The target is a lattice parameter b of 3.01 Å ± 0.01 Å for Si3Sn3N8 (Pm). The required share of Sn replaced by Ge is found from r2SCAN runs in VASP. Calculations are available only at 0, 33.3, 66.7 and 100 %.

At 66.7 %, the result is 3.05 Å. This is too high, and one run does not show the direction, so a second run follows at 0 %. It gives 3.14 Å. A straight line through the last two runs reaches the target at about 96 %. The nearest available setting, 100 %, gives 2.99 Å. Between the adjacent settings 66.7 % and 100 %, the result crosses the target of 3.01 Å without either falling within tolerance. 100 % is closest, with 2.99 Å. Linear interpolation gives about 89 %.